At which pressure does the lattice parameter a of LiMg2Mn3O8 (R3m) reach 5.67 Å, within 0.01 Å? Calculations with PBEsol in VASP are used to find out. The available settings are limited to 0, 5, 10 and 15 GPa.

The search opens with a run at 10 GPa. The result is 5.63 Å. The current value is too low. It is known that pressure usually shortens the lattice parameters, so 5 GPa is the sensible next setting. It gives 5.67 Å. That falls within tolerance, which finishes the search in two runs.